### In search of the right pressure: the band gap of Si3Ge (P-4m2)

The aim here is to find the pressure at which Si3Ge (P-4m2) attains a band gap of 0.277 eV, to within 0.007 eV. The answer comes from calculations with WC, run in PySCF. The atomic positions and cell shapes come from a prior relaxation at the PBEsol level. Calculations are available only at the following settings: 0, 1.5, 3 and 6 GPa.

At 1.5 GPa, the starting point, the calculation returns 0.316 eV. This is too high, and a single run does not show which way to go, so a second run is made at 0 GPa. It gives 0.352 eV. A linear estimate from the two most recent results points to roughly 3.1 GPa. The closest setting that can be used is 3 GPa, and it yields 0.282 eV. The result falls within the tolerance, which concludes the search.